Calculations with PET-OMat-S in UPET were run on one candidate at a time to find which of 14 crystals that contain indium had an estimated Vickers hardness of 4.6 GPa, within 0.2 GPa. Earlier calculations had already given volume per atom for every candidate. These values are listed below.

\begin{tabular}{lrr}
\hline
candidate & structure & volume per atom (Å³) \\
\hline
Al2InB3SbAs5 & Cm & 20.3 \\
In4SbAs2P & P-42m & 30.5 \\
Al2GaInSb4 & P-42m & 31.7 \\
Al2InAs2P & I-4m2 & 24.4 \\
Ga2InBSb4 & Pmm2 & 28.3 \\
In4Sb2AsP & R3m & 32.2 \\
Ga4In2AsN5 & Cm & 14.8 \\
In4SbAsP2 & Pm & 29.7 \\
AlGaIn2As2P2 & Pmm2 & 24.9 \\
Al2In3Sb4As & R3m & 32.5 \\
Al2Ga2InP5 & R3m & 21.9 \\
In3As2N & I-4m2 & 24.4 \\
Ga3InSbAs3 & Pmm2 & 26.7 \\
AlIn6As2P5 & R3m & 26.5 \\
\hline
\end{tabular}

Among crystals that contain indium, a larger volume per atom had mostly gone with a lower estimated Vickers hardness in earlier results, and the choice was guided by this.

The first calculation, for AlGaIn2As2P2, gave 5.1 GPa.

Since the last result exceeded the target, AlIn6As2P5 was tried next, as its volume per atom of 26.5 Å³ was larger. It gave 4.6 GPa.

This crystal met the tolerance, and the search ended with it. In total, two runs were made.